For Co3S4 (Fd-3m), the share of Co replaced by Cu is sought at which the density equals 4.69 g/cm³ to within 0.02 g/cm³. Each run uses r2SCAN in VASP 6.6.1. Calculations are available only at 0, 33.3, 66.7, 83.3 and 100 %.

The first run, at 0 %, gives 5.11 g/cm³.

Settings on only one side remain after the first run, at an extreme setting, returned a value that is too high. Running 66.7 % next gives 4.75 g/cm³.

A straight line through the two latest runs meets the target at roughly 78 %. The next run is therefore at 83.3 %, the nearest available setting, giving 4.68 g/cm³.

With this result inside the tolerance, the search is complete after three runs.